Tuning the band gap of HfS2 (CdI2 type) by number of layers

At which number of layers does the band gap of HfS2 (CdI2 type) come to 1.105 eV? The tolerance is 0.007 eV. Runs are done with PBEsol in FLEUR MaX-R8.1. Before these calculations, the geometries were relaxed with PBE+D3(BJ). The available settings are 1, 2, 3 and 4 layers. No others can be run.

Starting point: 2 layers. Result: 1.020 eV.
Below target. With one point the trend is unknown, so 3 layers is tried next. Result: 0.980 eV.
The change was in the wrong direction. A run at 1 layer, on the other side, gives 1.101 eV.
This is within the tolerance. The search ends here.